We look for the shear strain between [110] and [001] at which the mean nearest-neighbour distance of BaSrTi2O6 (P4/mmm) equals 2.146 Å, allowing a tolerance of 0.001 Å. The answer comes from calculations with PBE in Quantum ESPRESSO. The runs were limited to 0, +2.25, +4.5 and +6.75 %, and any answer has to be chosen from among these settings.

We begin at +4.5 %, where the calculation gives 2.144 Å. The value is below the target. One run alone does not show the direction, so we try 0 % next and obtain 2.154 Å.

The runs at 0 % and +4.5 % lie on either side of the target. At +2.25 %, between them, the value is 2.150 Å. For this case no setting is good enough. The target of 2.146 Å lies between the results for +2.25 % and +4.5 %, neighbours in the list of settings, and both miss it by more than the tolerance. +4.5 % comes closest, at 2.144 Å, and a straight line through the two results meets the target at about +3.8 %.

The table below lists every run described above, in the order in which it was carried out.

```
strain (%)  mean nearest-neighbour distance (Å)
4.5                                       2.144
0                                         2.154
2.25                                      2.150
```